Finding the biaxial strain in the (001) plane that gives SiGeSn2O8 (P2/m) the density we want

For SiGeSn2O8 (P2/m), we look for the biaxial strain in the (001) plane that brings the density to 6.17 g/cm³, within 0.01 g/cm³. Each run uses rigid-ion Morse in LAMMPS 22 Jul 2025. We can only run calculations at 0, +0.75, +1.5 and +2.25 %, so those are the settings we have to work with.

At 0 %, our first calculation gives 6.23 g/cm³.

Right now we are too high. Here the physics helps: stretching a crystal usually lowers its density. That points us to +0.75 %, which gives 6.18 g/cm³.

We are within the tolerance now, so we can stop. In total it takes two runs.